Target band gap of Mg2Si (antifluorite): scan over pressure

The band gap of Mg2Si (antifluorite) was to be brought to 0.29 eV, within 0.01 eV, by choice of the pressure. The runs used r2SCAN in Quantum ESPRESSO 7.5. Relaxation of the structures had been done with PBEsol, ahead of the calculations listed here. No runs were possible between or beyond the listed settings, which were 0, 2, 4 and 6 GPa.

At 0 GPa, the first run gave 0.40 eV. With the first run already at the end of the available settings and its result too high, only one side was left to search. The run at 4 GPa followed and gave 0.33 eV. From the last two runs, a linear estimate pointed to about 6.3 GPa. At 6 GPa, the nearest setting available, the result was 0.29 eV. This was within the tolerance, and the search ended after three runs.